At which biaxial strain in the (001) plane does the volume per atom of MoB (Cmcm) come to 10.38 Å³, within 0.02 Å³? We answer this with HSE06 calculations in the unnamed code. Runs are available at -1.6, -0.8, 0, +0.8 and +1.6 % and at no other setting.

Our first run uses 0 % and returns 10.15 Å³. With the value too low, the study turns to the side that the physics favours, because stretching a crystal usually gives it more volume. It runs +1.6 % and obtains 10.37 Å³. That meets the target of 10.38 Å³ within the tolerance, and the search stops after two runs.